### Locating a wanted minimum direct gap among crystals that contain boron

I ask which of 14 crystals that contain boron has a minimum direct gap of 2.447 eV, within 0.200 eV, and calculate the minimum direct gap for one candidate at a time with mBJ in VASP. The structures used here had been relaxed beforehand with rev-vdW-DF2, not with the method of the calculations themselves. Known beforehand is the mean atomic mass of each candidate. It is listed here.

```
candidate  structure  mean atomic mass (u)
InBN2           Pmm2                  38.4
AlB4N5            Cm                  14.0
AlBN2             Pm                  16.5
B3SbN2          P31m                  30.4
BP              Fmm2                  20.9
B3PN2             Cm                  15.2
AlBN2           C2/m                  16.5
AlB2N3            Cm                  15.1
BN              Fmm2                  12.4
AlBN2           Pmm2                  16.5
B3AsN2            Cm                  22.6
BN          P6_3/mmc                  12.4
B2PN            Pmm2                  16.7
BAs             Fmm2                  42.9
```

Earlier results for crystals that contain boron show that those with a higher mean atomic mass mostly have a smaller minimum direct gap, and I use this to guide the choice.

A first calculation, for BAs, gives a minimum direct gap of 1.053 eV.

Too low. I therefore pick B3SbN2, whose mean atomic mass is lower at 30.4 u, and obtain 2.554 eV.

With this result the crystal matches the target, and I stop.